Volume per atom of Cd2AsCl (P3m1) tuned by pressure

Goal: a volume per atom of 27.703 Å³ (within 0.300 Å³) for Cd2AsCl (P3m1), to be reached by adjusting the pressure. All runs used PBE+D3(BJ) in CP2K. Only the settings 0, 1.5, 3, 4.5 and 6 GPa were available for runs.

The series began at 0 GPa, with a result of 29.279 Å³. The value so far was too high. Since pressure lowers the volume per atom, the next run used 1.5 GPa, on the side this pointed to, and gave 27.750 Å³. The search ended here, since the result was inside the tolerance. Total: two runs.